Finding the biaxial strain in the (0001) plane at which SiSn3 (P3m1) reaches a set volume per atom

For SiSn3 (P3m1), the volume per atom depends on the biaxial strain in the (0001) plane. Runs with GFN1-xTB in tblite 0.8.0 find the biaxial strain in the (0001) plane that gives 30.15 Å³, within 0.05 Å³. Calculations can be done at -3, -2, -1 and 0 % and at no other setting.

Start at 0 %. The run gives 30.83 Å³.

Result so far: too high. From physics, stretching a crystal usually gives it more volume. The search therefore continues with -2 %, which gives 30.17 Å³.

The result is close enough to the target. No further run is needed.